## Finding a given refractive index among crystals of three elements

The target is a refractive index of 3.68, within 0.02, among 8 crystals of three elements. Each candidate's refractive index is calculated in turn with r2SCAN in the unnamed plane-wave code. The geometries come from a prior relaxation with PBEsol.

The minimum direct gap for each candidate, from earlier calculations:

```
candidate  structure  minimum direct gap (eV)
AlCuSe2         R-3m                    2.126
TaCu3S4        P-43m                    2.530
ZrSi2N4          R3m                    2.625
Si3Ge3N8         P-6                    3.738
CsAs4F13         I-4                    6.032
Bi4SeS5       P2_1/m                    1.376
GaAlN2          P3m1                    3.214
Ca2VN3          C2/c                    2.130
```

Among crystals of three elements, a larger minimum direct gap has mostly gone with a lower refractive index in earlier results. That guided the choice here.

First candidate: GaAlN2, giving 2.18. The value is too low, so a smaller minimum direct gap is needed. Bi4SeS5, at 1.376 eV, gives 3.67. This crystal is the one being sought, so the search ends after two runs.